For Os (hcp), the pressure giving a lattice parameter c of 4.322 Å within 0.001 Å is located with PBE calculations in CP2K. Calculations are available only at 0, 2.5, 5 and 7.5 GPa.

A first run at 0 GPa gives 4.330 Å. As pressure usually shortens the lattice parameters and the result so far is too high, the search moves to 2.5 GPa, giving 4.323 Å. This meets the target within tolerance, which ends the search.